The aim here is to find the strain along [100] under uniaxial stress that gives Ti4CrMoN6 (C2/m) a density of 6.279 g/cm³ within 0.005 g/cm³. All calculations were done with PBEsol in the unnamed code. Only 0, +1.2, +2.4 and +3.6 % can be used as settings.

The first run, at 0 %, gives 6.344 g/cm³. At this point the result was too high. It is known that stretching a crystal usually lowers its density, so the next run used +2.4 % and gave 6.280 g/cm³. That is close enough to the target of 6.279 g/cm³, and no further runs were needed.